### Which thickness of a film with (100) faces gives RuB2 (Pmmn) the mean nearest-neighbour distance we want

Take RuB2 (Pmmn). Which thickness of a film with (100) faces gives it a mean nearest-neighbour distance of 1.8491 Å, to within 0.0030 Å? We'll find out by running r2SCAN in the unnamed plane-wave code. Runs are possible at 5.7, 8.5, 11.4 and 14.2 Å. That's the full list.

The first run is at 11.4 Å, and it gives 1.8985 Å. We're above the target. Which way to move? One run can't say. So we try 8.5 Å, and get 1.8839 Å. That step went the right way, but not far enough. So we go further, to 5.7 Å. We get 1.8501 Å. That is within the tolerance. We stop here.

Here are all the runs, in the order we made them.

\begin{tabular}{lr}
\hline
thickness (Å) & mean nearest-neighbour distance (Å) \\
\hline
11.4 & 1.8985 \\
8.5 & 1.8839 \\
5.7 & 1.8501 \\
\hline
\end{tabular}